## The biaxial strain in its plane that gives CrAsS4 (single layer) a chosen electron affinity

The task is to find a biaxial strain in its plane for CrAsS4 (single layer). At that biaxial strain in its plane, the electron affinity should be 5.559 eV, within 0.004 eV. Calculations with r2SCAN in VASP answer this. The settings at which a calculation may be performed are restricted to 0, +0.75, +1.5 and +2.25 %.

Start at +0.75 %. The result is 5.530 eV.
This is too low. One run does not show which way to go. So the second run is at +2.25 %. It gives 5.582 eV.
A linear estimate puts the target near +1.59 %. The nearest setting available is +1.5 %. There the result is 5.560 eV.
This result is within the tolerance. In total the search used three runs.

The table shows each run in turn. The first row is the first run made.

| strain (%) | electron affinity (eV) |
|---|---|
| 0.75 | 5.530 |
| 2.25 | 5.582 |
| 1.5 | 5.560 |